Which of the films that contain oxygen meets a target ionisation energy

Here we search 15 films that contain oxygen for an ionisation energy of 7.612 eV, to within 0.200 eV. Each candidate is calculated in turn with r2SCAN+rVV10, using the unnamed plane-wave code.

From previous calculations, the band gap of every candidate is known. The table lists them.

| candidate | crystal structure | film | band gap (eV) |
|---|---|---|---|
| Ca4As2O(100) | I4/mmm | 9.0 Å | 0.88 |
| MoPbO4(001) | I4_1/a | 6.0 Å | 3.41 |
| PbO2(010) | Pbcn | 5.9 Å | 0.77 |
| NaBiO3(11-20) | R-3 | 8.4 Å | 1.34 |
| YPO4(110) | I4_1/amd | 9.7 Å | 5.38 |
| NaCoO2(11-20) | R-3m | 8.7 Å | 0.51 |
| K2Ge2Pb2O7(10-10) | P-3 | 10.0 Å | 2.82 |
| SrW2O6(010) | C2/m | 17.6 Å | 1.64 |
| LiTaO3(11-20) | R3c | 10.4 Å | 4.00 |
| WO3(100) | P4/ncc | 10.5 Å | 1.85 |
| Sr2FeO3(010) | Immm | 7.6 Å | 0.45 |
| CdO(001) | rock salt | 14.1 Å | 0.22 |
| TaVO5(010) | P2_1/m | 7.5 Å | 2.01 |
| Nb2O5(010) | Pmmn | 12.9 Å | 1.72 |
| Sr3SiO(100) | Pnma | 14.1 Å | 0.19 |

Previous results for films that contain oxygen point to a simple pattern. Where the band gap is larger, the ionisation energy is mostly higher as well, and the search follows that. First up is NaBiO3(11-20), which gives 7.233 eV. Below target. Next is SrW2O6(010), chosen for its larger band gap (1.64 eV), and it gives 6.253 eV. Here the rule of thumb fails: SrW2O6(010) lands further from the target. Band gap is clearly only part of the picture. The search continues. Since the value falls short, we turn to K2Ge2Pb2O7(10-10), with a larger band gap of 2.82 eV. The result is 5.050 eV. The value for K2Ge2Pb2O7(10-10) drifted away from the target despite its band gap. So band gap is not all that matters, and the search carries on. Since the value falls short, we turn to LiTaO3(11-20), with a larger band gap of 4.00 eV. The result is 7.249 eV. The result is below the target. Moving to a larger band gap, we try YPO4(110) (5.38 eV), which gives 7.662 eV. This crystal meets the target, so the search is done.